**Searching crystals of four elements for a target elastic constant C13**

Among 12 crystals of four elements, we seek one whose elastic constant C13 is 77 GPa, within 4 GPa. Calculations with HSE06 in the unnamed plane-wave code check the candidates one at a time. Earlier calculations give the mean nearest-neighbour distance of each candidate. The table lists them.

\begin{tabular}{lrr}
\hline
candidate & structure & mean nearest-neighbour distance (Å) \\
\hline
SrTiNiAs2 & I-4m2 & 2.63 \\
Ca3MgC4N8 & R-3m & 1.51 \\
Ca6SiGeO2 & P4/mmm & 2.55 \\
Zn2AlAuTe4 & I-42m & 2.65 \\
SrYFe2O5 & P4/mmm & 2.10 \\
TiAlWC & P-3m1 & 2.26 \\
Sr2NiCuAs2 & P-6m2 & 2.67 \\
Al2GaSbAs2 & P3m1 & 2.49 \\
Al4Co2CuRu & I4/mmm & 2.44 \\
SrCuAgGe2 & I-4m2 & 2.70 \\
AlGaAg2O4 & R-3m & 1.99 \\
HfTa2SiC4 & P3m1 & 2.01 \\
\hline
\end{tabular}

The choice follows a trend seen in earlier results for crystals of four elements. In these crystals, the elastic constant C13 mostly falls as the mean nearest-neighbour distance rises. A larger mean nearest-neighbour distance usually means a lower elastic constant C13.

The first candidate is Al2GaSbAs2. Its elastic constant C13 comes out at 33 GPa. Too low. SrYFe2O5 has a smaller mean nearest-neighbour distance, namely 2.10 Å, so it comes next. It gives 69 GPa. A linear estimate puts the ideal mean nearest-neighbour distance at about 2.01 Å. Among those left, HfTa2SiC4 is nearest with 2.01 Å. It gives 144 GPa. The search has not found the crystal it was after. Its mean nearest-neighbour distance should be between 2.01 Å and 2.10 Å, judging by the results so far and by the rule that steered the search. None of the candidates not yet tried lies there. The nearest result was for SrYFe2O5, at 69 GPa.